The target here is a mean nearest-neighbour distance of 2.1694 Å for Sc3AlInN5 (Imm2), accepted within 0.0010 Å. Runs at different values of the biaxial strain in the (001) plane are calculated with PBE in VASP until one meets it. No run can be made at settings other than -1.5, -0.75, 0, +0.75 and +1.5 %.

The starting point is 0 %, and the result there is 2.1819 Å. Because stretching a crystal usually moves its atoms apart, and the value so far is too high, the workflow moves to −0.75 %. This run gives 2.1753 Å. A linear estimate from the last two results places the target near −1.42 %. The next run is therefore at −1.5 %, the closest setting available, and it gives 2.1690 Å. The search is complete after three runs, because this value is within the tolerance.